The task was to find the share of Si replaced by Sb that brought the lattice parameter c of CaSi (Cmcm) to 3.8950 Å, within 0.0040 Å. Each run was a PBEsol calculation done in VASP. We restricted ourselves to 0, 6.25, 12.5 and 25 %, because no calculations could be carried out at any other setting.

We began with a run at 0 %, which gave 3.8656 Å. We had started at one end of the range, and the result there was already too low. Because no setting lay further out on that side, the search could only continue in the other direction. The next run used 12.5 % and returned 3.8972 Å. Since this was close enough to the target of 3.8950 Å, no further runs were needed.